We search 12 crystals with the cubic perovskite structure that contain sulfur for a density of states near the Fermi level of 1.11 states/eV per atom, allowing 0.08 states/eV per atom. The candidates are calculated one after another with PBEsol, using VASP 6.6.1. The volume per atom of the candidates, from earlier calculations, is as follows.

| candidate | volume per atom (Å³) |
|---|---|
| YCoS3 | 17.091 |
| YFeS3 | 17.733 |
| KTaS3 | 22.261 |
| SrSnS3 | 24.662 |
| LaFeS3 | 18.289 |
| TiPbS3 | 20.804 |
| ScFeS3 | 17.210 |
| YMnS3 | 18.471 |
| NdFeS3 | 18.099 |
| PrFeS3 | 17.979 |
| VPbS3 | 19.447 |
| BaTiS3 | 21.652 |

The choice is guided by earlier results for crystals with the cubic perovskite structure that contain sulfur, in which a larger volume per atom mostly comes with a lower density of states near the Fermi level.

The search starts with YMnS3, which gives 0.27 states/eV per atom. The result is below the target. We therefore turn to a crystal with a smaller volume per atom, namely ScFeS3 (17.210 Å³), and obtain 0.95 states/eV per atom. This is too low, so the next candidate should have a smaller volume per atom: YCoS3, with 17.091 Å³. It gives 1.08 states/eV per atom. This is the crystal we were looking for, so the search ends here.